### Screening films with (11-20) faces for a given surface energy

The goal is a crystal with a surface energy of 0.49 J/m². A deviation of up to 0.07 J/m² is accepted. There are 15 films with (11-20) faces to choose from. We calculate them one by one with PBEsol in GPAW.

Earlier calculations give the mean nearest-neighbour distance of each candidate. The table lists these values.

```
candidate        crystal structure   film  mean nearest-neighbour distance (Å)
ScTaC2(11-20)                 R-3m  9.5 Å                                2.132
PtTe2(11-20)             CdI2 type  8.1 Å                                2.606
CdCuS2(11-20)                 P3m1  7.6 Å                                2.277
MnZnSe2(11-20)                P3m1  8.1 Å                                2.417
YAlO3(11-20)                  R-3c  7.9 Å                                1.933
Al3NiPt(11-20)                P3m1  6.2 Å                                2.452
MgGeN2(11-20)                 P3m1  4.8 Å                                1.860
NaBiTe2(11-20)                 R3m  5.2 Å                                2.878
CoAg(11-20)                   R-3m  4.0 Å                                2.466
TaSiC2(11-20)               P6_3mc  6.4 Å                                1.889
AlInSbP(11-20)                 R3m  8.5 Å                                2.469
KAgMo2C2(11-20)              P-6m2  4.7 Å                                2.229
Y2SO2(11-20)                 P-3m1  7.5 Å                                2.272
In2SbP(11-20)                  R3m  8.8 Å                                2.600
CdPb(11-20)                WC type  5.1 Å                                3.063
```

The choice follows a trend seen in earlier results for films with (11-20) faces. Those with a larger mean nearest-neighbour distance mostly have a lower surface energy.

We start with MgGeN2(11-20). The calculated surface energy is 1.41 J/m².

This lies above the target. We therefore try Y2SO2(11-20), whose mean nearest-neighbour distance is larger, at 2.272 Å. Its result is 1.28 J/m².

Too high. The next candidate should have a larger mean nearest-neighbour distance. In2SbP(11-20), at 2.600 Å, gives 0.45 J/m².

In2SbP(11-20) gives 0.45 J/m², which meets the target of 0.49 J/m².